# Which share of Ge replaced by C gives Si3Ge (R-3) the volume per atom we want?

For Si3Ge (R-3), which share of Ge replaced by C gives a volume per atom of 17.5 Å³, within 0.3 Å³? I find out by running PET-MAD-S 1.6 calculations in UPET. Runs are available at 0, 25, 50, 75 and 100 % and at no other setting.

The first calculation is at 75 %. It gives 14.7 Å³. Since the result is too low and one run shows no direction, I add a run at 50 %. It gives 16.2 Å³. The linear estimate from the last two runs is about 28 %. I use 25 %, the nearest available setting, which gives 17.4 Å³. This is within the tolerance of the target, so I stop here after three runs.